The task is to determine the biaxial strain in the (0001) plane at which the minimum direct gap of MoSe2 (P6_3/mmc) reaches 2.159 eV, within 0.006 eV. This is addressed by calculations with HSE06 in PySCF. Prior to these calculations, all structures were relaxed with PBE+D3(BJ). Only the following settings can be evaluated: -2.4, -1.2, 0, +1.2 and +2.4 %.

The search begins at 0 %, which gives 2.002 eV.

The value is too low, and one run alone does not indicate the direction of change. A second run at −2.4 % gives 2.156 eV. This is within the tolerance of the target, and the search ends.